I wanted to find, among 11 crystals that contain praseodymium, one with a volume per atom of 14.5 Å³ give or take 0.3 Å³. Each candidate was calculated in turn with PBE in VASP.

For each candidate I already had the mean atomic mass, shown in this table.

```
candidate   structure  mean atomic mass (u)
Pr2Al2NiCu         Pm                  76.3
Pr2Mn3Sn5        Ibam                 104.0
PrCuO2           R-3m                  59.1
Pr2CoC4          Ibam                  55.5
Pr3Al4Co4        Cmcm                  69.7
PrHoNi2P4        Immm                  68.4
Pr2CdNi2       P4/mbm                 102.3
PrCrSb3          Pbcm                 111.6
PrVP             Pnma                  74.3
Pr2Al3Co14       R-3m                  62.5
PrV4Al4Ir4     I4/mmm                  94.0
```

I chose the next candidate using a trend from earlier results: for crystals that contain praseodymium, a higher mean atomic mass mostly means a larger volume per atom.

For Pr2Al2NiCu, my first candidate, the volume per atom is 20.5 Å³.

Since the value is too high, the next choice is Pr2CoC4, whose mean atomic mass is lower at 55.5 u. The result is 14.7 Å³.

So this crystal is the answer, after two runs.